Using PBEsol in the unnamed code, we search for the biaxial strain in the (010) plane at which the electronic permittivity of ScAl2GaN4 (Pm) equals 5.628 within 0.010. The available settings are limited to 0, +1.5, +3 and +4.5 %.

The first result, at 0 %, is 5.577. Result of the first run: too low, at the end of the range of settings. The search therefore continues on the one remaining side, with +1.5 %, which gives 5.622. The result meets the target of 5.628 within tolerance, and the search is complete.